The question is which of 16 crystals that contain phosphorus has an effective electron mass of 0.802 mₑ, within 0.040 mₑ. The effective electron mass is calculated for one candidate at a time with PBE in CP2K. Values of the minimum direct gap from earlier calculations are available for all candidates and are collected below.

\begin{tabular}{lr}
\hline
candidate & minimum direct gap (eV) \\
\hline
AlGaIn4P6 (Cm) & 0.78 \\
Ga7AsP6 (R3m) & 1.11 \\
Zn3P2O8 (C2/c) & 3.40 \\
Ga2P3H3O9 (P6\_3/m) & 5.12 \\
Ga7As3P4 (R3m) & 0.69 \\
Al4As3P (Amm2) & 1.57 \\
Al4As3P (R3m) & 1.90 \\
Ga4As3P (P3m1) & 0.31 \\
Al3AsP2 (P3m1) & 2.34 \\
B4PN3 (Cm) & 2.15 \\
Al2Ga2BP5 (R3m) & 0.77 \\
YPS4 (I-4) & 1.90 \\
Al4AsP3 (P-43m) & 1.40 \\
Al2Ga3InP6 (Cm) & 1.37 \\
AlIn3P4 (Amm2) & 0.88 \\
Li3PSe4 (I-42m) & 1.79 \\
\hline
\end{tabular}

Earlier results show a trend for crystals that contain phosphorus: those with a larger minimum direct gap mostly have a larger effective electron mass. Candidates are chosen with this in mind. The first calculation concerns Al4As3P (R3m). Its effective electron mass comes out at 0.374 mₑ. To bring the result up, a candidate with a larger minimum direct gap is needed. The next calculation is for Al3AsP2, with a minimum direct gap of 2.34 eV, and gives 0.325 mₑ. The value for Al3AsP2 lies further from the target than before, although the rule of thumb suggested otherwise. Factors other than the minimum direct gap therefore play a role. The search is continued. Because the result lies below the target, the choice falls on a crystal with a larger minimum direct gap, namely Zn3P2O8 (3.40 eV). The calculated value is 0.443 mₑ. The result lies below the target. Moving to a larger minimum direct gap, the next candidate is Ga2P3H3O9 (5.12 eV), which gives 0.803 mₑ. With this result inside the tolerance, the search identifies this crystal as the one sought.